The question is which biaxial strain in the (0001) plane gives CaCd2P2 (P-3m1) a volume per atom of 22.8 Å³, within 0.1 Å³. It was answered by calculations with PBE+D4 in CP2K 2026.2. Bear in mind that we can only look at -1.2, 0, +1.2 and +2.4 %, since those are the settings for which runs can be done here.

Starting from 0 %, the first result is 22.2 Å³.

The value so far is too low. Since stretching a crystal usually gives it more volume, the next setting to try is +1.2 %, which gives 22.5 Å³.

From the last two runs, a linear estimate places the target at about +2.4 %. At +2.4 %, the closest available setting, the result is 22.9 Å³.

This is within the tolerance of the target, so the search stops here after three runs.